# Matching a wanted Debye temperature among crystals that contain titanium

Among 11 crystals that contain titanium, one is sought whose Debye temperature is 619 K, within 10 K. Each candidate is calculated in turn, using SevenNet-l3i5 in SevenNet 0.13.0.

The table below lists the volume per atom of each candidate. These values come from earlier calculations.

```
candidate            structure  volume per atom (Å³)
TiIr7                    Fm-3m                  14.4
Ti3Co5                   Im-3m                  12.3
TiCr2Ge6                  C222                  14.8
TiSiO4                  I4_1md                   9.3
Ti2GeO6                     C2                  18.4
TiBiO3        cubic perovskite                  12.3
TiAlAs2                  P-4m2                  24.3
Zr6HfTiN8                 P2/m                  11.9
TiAlRu2                Heusler                  14.2
HfTiTa4Nb2C8               P-1                  11.3
Zr2HfTiN2                   Pm                  15.2
```

Earlier results for crystals that contain titanium show that those with a larger volume per atom mostly have a lower Debye temperature. This guides the choice.

1. TiSiO4 is the first candidate. Its Debye temperature is 848 K.
2. The result is too high. The next candidate is TiAlRu2, with a larger volume per atom of 14.2 Å³. It gives 338 K.
3. A linear estimate from the last two results places the target near a volume per atom of 11.5 Å³. The closest remaining candidate is HfTiTa4Nb2C8 (11.3 Å³). It gives 567 K.

No crystal met the target. The search rule and the computed values together suggest a volume per atom of 9.3 Å³ to 11.3 Å³. Every untried candidate lies outside this range. In total, three runs were made. The closest result was 567 K, obtained for HfTiTa4Nb2C8.